The task is to identify which of 8 crystals that contain oxygen has a density of 5.27 g/cm³, within 0.08 g/cm³. The density is calculated for one candidate at a time with PBEsol in GPAW. Known values of the mean atomic mass for the candidates are as follows.

```
candidate,mean atomic mass (u)
SrWO4 (I4_1/a),56
Mg4HfSnO8 (P2/m),37
KLiNb2O6 (R3),33
AlGa3O6 (R3),33
BaBiO3 (cubic perovskite),79
TiNb2VO8 (Pmmm),34
Sc2O3 (R-3c),28
NbCu3O4 (P-43m),43
```

Previous results for crystals that contain oxygen suggest that a higher mean atomic mass is mostly accompanied by a higher density. The next candidate is chosen on this basis.

The first candidate is Mg4HfSnO8, whose density comes out as 5.51 g/cm³.

To lower the result, the next crystal has a lower mean atomic mass: TiNb2VO8, at 34 u. Its calculation gives 5.22 g/cm³.

This is the crystal that was sought, and the search ends.